**Search among crystals that contain sulfur for a target band gap**

Search over 16 crystals that contain sulfur for a band gap of 0.49 eV, within 0.10 eV. Method: HSE06@PBE. Program: GPAW. One candidate per run. Structures were relaxed with PBEsol before these calculations. Known mean atomic mass for each candidate:

```
candidate   structure  mean atomic mass (u)
PtS          P4_2/mmc                113.57
CsAu3S2         P-3m1                131.32
GeSnSeS           R3m                 75.59
InAuS3           C2/c                 81.59
MgZn5Te3S3       P3m1                 69.18
Ca4Se3S         Pm-3m                 53.66
Be4SeS3         P-43m                 26.40
BaZnSO           Cmcm                 62.69
NaInS2           R-3m                 50.48
ZnCd3TeS3         R3m                 78.30
MgZn2S3        C222_1                 41.87
ZrSnSe2S2         P-4                 72.00
K4Ta3NbS12        R3m                 58.84
Cd4TeSeS2          Cm                 90.04
Pb3SeS2        I4/mmm                127.45
Zn4SeS3          P3m1                 54.58
```

For crystals that contain sulfur, earlier results indicate that the band gap is mostly smaller where the mean atomic mass is higher. The search uses this to decide which candidate to try.

The first candidate is InAuS3. Its band gap is 1.19 eV.

The result is above the target. Cd4TeSeS2 has a higher mean atomic mass (90.04 u) and is tried next. It gives 1.22 eV.

The result for Cd4TeSeS2 moved away from the target, against the rule of thumb. So the mean atomic mass is not all that counts. The search goes on. Since the value is above the target, the next choice is Pb3SeS2, whose mean atomic mass is higher at 127.45 u. The result is 0.53 eV.

This crystal meets the target. Done.